On finding a specified electron affinity among single layers

Calculations with PBE+D4 in VASP are used to find, among 10 single layers, one with an electron affinity of 4.345 eV within 0.030 eV. Each calculation treats a single candidate. The crystal structures had previously been relaxed with PBE+D3(BJ).

Earlier calculations provide the band gap for all candidates. These values are collected below.

\begin{tabular}{lr}
\hline
candidate & band gap (eV) \\
\hline
BiSb3Te4Se2 & 0.700 \\
GaSe & 2.031 \\
AlBr3 & 4.010 \\
CuTe2Cl & 0.858 \\
BiSbS2I2 & 1.620 \\
Bi2Te2Se & 0.905 \\
P2Se3 & 1.805 \\
Bi2Sb2Te3Se3 & 0.716 \\
BiSbTe3 & 0.886 \\
BiBr3 & 2.984 \\
\hline
\end{tabular}

The selection relies on a trend found earlier for single layers: a larger band gap mostly accompanies a smaller electron affinity.

For GaSe, the first candidate, the calculation gives 3.817 eV. Since the value is too low, the search moves to a smaller band gap and takes Bi2Sb2Te3Se3 (0.716 eV), which yields 4.524 eV. Joining the two most recent results by a straight line indicates a band gap of about 1.049 eV. Among those left, Bi2Te2Se (0.905 eV) lies nearest and gives 4.444 eV. Since the value is too high, the search moves to a larger band gap and takes BiSbS2I2 (1.620 eV), which yields 3.931 eV. The search ends without a match. Judging by the results so far and by the rule that guided the search, the wanted crystal should have a band gap between 0.905 eV and 1.620 eV, yet none of the untried candidates falls in that interval. The closest result was that of Bi2Te2Se, at 4.444 eV.